### Controlling the density of Si7Ge (C2/m) through the biaxial strain in the (010) plane

Which biaxial strain in the (010) plane brings the density of Si7Ge (C2/m) to 2.77 g/cm³, within 0.01 g/cm³, was established by successive r2SCAN calculations with VASP 6.6.1. Calculations are available only at -1.5, -0.75, 0, +0.75 and +1.5 %, so the search is confined to these settings.

At +0.75 %, the initial run yields 2.71 g/cm³.

Because stretching a crystal usually lowers its density, a result that is too low points to the side of the range where 0 % lies, and the run at that setting gave 2.74 g/cm³.

A linear estimate based on the two most recent runs places the target near −0.75 %, so the next calculation is made at −0.75 %, the closest available setting. It yields 2.77 g/cm³.

That result falls within the tolerance, which brought the search to an end.